Target: a mean nearest-neighbour distance of 2.129 Å for Sr2HfTiO6 (Fm-3m), with a tolerance of 0.002 Å. We vary the strain along [001] under uniaxial stress and calculate each case with PBE in GPAW 26.7.0. The settings we can actually compute are -3.6, -2.4, -1.2 and 0 %, and no others.

Starting from −1.2 %, we obtain 2.149 Å. The current value is too high, and stretching a crystal usually moves its atoms apart. So the next run uses −2.4 %. The result is 2.139 Å. A straight line through the last two runs reaches the target at about −3.6 %. The nearest available setting is −3.6 %, and it gives 2.130 Å. That lands within the tolerance around the target 2.129 Å, and we stop.